Among 11 crystals of three elements, we look for one whose formation energy lies within 0.0400 eV/atom of -1.6501 eV/atom. The calculations use GPAW at the r2SCAN level, one candidate at a time. For all candidates, the mean atomic mass is available in advance:

<table>
<tr><th>candidate</th><th>structure</th><th>mean atomic mass (u)</th></tr>
<tr><td>TlCu4Se3</td><td>P4/mmm</td><td>87</td></tr>
<tr><td>TaCu3Se4</td><td>P-43m</td><td>86</td></tr>
<tr><td>LiInGe</td><td>half-Heusler</td><td>65</td></tr>
<tr><td>CuAg2Pb</td><td>Pmn2_1</td><td>122</td></tr>
<tr><td>In3Ru2Pb</td><td>Pmma</td><td>126</td></tr>
<tr><td>Pt2IN</td><td>P-4m2</td><td>133</td></tr>
<tr><td>ZnPbSe2</td><td>P4mm</td><td>108</td></tr>
<tr><td>MgZrS3</td><td>Cm</td><td>42</td></tr>
<tr><td>NaNO2</td><td>Imm2</td><td>17</td></tr>
<tr><td>HfSn3Se8</td><td>Pm-3m</td><td>97</td></tr>
<tr><td>SrSi2Ge2</td><td>P-3m1</td><td>58</td></tr>
</table>

Among crystals of three elements, a higher mean atomic mass has mostly gone with a higher formation energy in earlier results. The search uses this to decide which candidate to try.

1. First, ZnPbSe2 is calculated, giving -0.4012 eV/atom.
2. As the value exceeds the target, a crystal with a lower mean atomic mass is chosen next. This is MgZrS3, at 42 u, and the result is -1.6747 eV/atom.

That matches the target within the tolerance, and the search stops.